Our target is a density of 3.054 g/cm³ for Al2AsP (R3m), with a tolerance of 0.020 g/cm³. The setting we vary is the share of As replaced by Sb, and each run uses PET-MAD-S 1.6 in UPET 0.3.1. In this workflow the setting can take the values 0, 25, 50, 75 and 100 % and nothing in between.

The search begins with a run at 25 %, which gives 3.170 g/cm³.

This is above the target, and one run does not show which way to go, so a second run is made at 0 %. It gives 3.058 g/cm³.

With that, the target is reached within the tolerance and the workflow stops.